Target: a transverse speed of sound of 2.64 km/s, within 0.07 km/s, among 12 crystals that contain manganese. Calculations are SevenNet-0 in SevenNet, one candidate per run.

The table below gives the mean atomic mass of each candidate, which I already had.

| candidate | structure | mean atomic mass (u) |
|---|---|---|
| RbMnH3 | cubic perovskite | 28.69 |
| HfTi3Mn4 | Fmmm | 67.73 |
| MnAl2Ir | P4/mmm | 75.28 |
| YMn2O4 | C2/c | 37.54 |
| NbMnAlCo | F-43m | 58.44 |
| MnHI | P6_3/mmc | 60.95 |
| MnW3 | Fm-3m | 151.61 |
| Sr2TiMnO6 | Fm-3m | 37.40 |
| Mn2HgTe2Se | P3m1 | 107.44 |
| NbMnFe4 | P6_3mc | 61.87 |
| HfVMnOs | F-43m | 118.65 |
| MnCo2Ni | Pmm2 | 57.87 |

I go by a trend among crystals that contain manganese: a higher mean atomic mass usually comes with a lower transverse speed of sound.

The first candidate is YMn2O4, and its transverse speed of sound comes out as 3.03 km/s. Too high. I moved to NbMnAlCo, whose mean atomic mass is higher (58.44 u), and got 2.81 km/s. A straight line through the last two results puts the target at a mean atomic mass of about 74.59 u. Among those left, MnAl2Ir comes nearest (75.28 u), and it gives 2.62 km/s. Close enough to 2.64 km/s. This is the one.